Setting the mean nearest-neighbour distance of MnAlRu2 (Heusler) by adjusting the biaxial strain in the (001) plane

Target: a mean nearest-neighbour distance of 2.566 Å for MnAlRu2 (Heusler), within 0.001 Å. The biaxial strain in the (001) plane is varied in PET-OMat-S runs with UPET. We can run at -3, -2, -1 and 0 % only.

A first run at 0 % yields 2.581 Å. The current result is too high. This points to −1 %, because stretching a crystal usually moves its atoms apart, and the run at −1 % gives 2.573 Å. The linear estimate from the last two runs is about −1.9 %, so the next run is at −2 %, the nearest setting: 2.566 Å. That is close enough to the target of 2.566 Å, and the search stops after three runs.

The table lists every run from this page in the order it was made.

| strain (%) | mean nearest-neighbour distance (Å) |
|---|---|
| 0 | 2.581 |
| −1 | 2.573 |
| −2 | 2.566 |